## Comparing crystals of space group Pm against a target density of states near the Fermi level

Among 13 crystals of space group Pm, we look for one with a density of states near the Fermi level of 0.391 states/eV per atom, within 0.010 states/eV per atom, calculating each candidate separately with PBE+D3(BJ) in GPAW 26.7.0.

Each candidate is listed here with its mean atomic mass, which needs no new calculation.

```
candidate   mean atomic mass (u)
HfPtTe2S2                    115
TaPtAs2I2                    130
TaMoS4                        68
TaPtAs2Br2                   114
GaAsSe2S2                     61
VSnSe2S2                      65
ZrPtTe2Se2                   117
ZrTiTeSe3                     84
MoSnSe2S2                     73
TaPtAs2Cl2                    99
TaSnSeS3                      79
Hf2Te2SeS                    121
HfVSe3S                       83
```

Earlier results for crystals of space group Pm show that those with a higher mean atomic mass mostly have a lower density of states near the Fermi level. This guides the choice of candidates.

1. We start with TaMoS4, which gives 0.443 states/eV per atom.
2. This is too high, so a crystal with a higher mean atomic mass is tried next: TaSnSeS3, whose mean atomic mass is 79 u. It gives 0.394 states/eV per atom.

The result is close enough to 0.391 states/eV per atom, so this crystal is the one the search was looking for.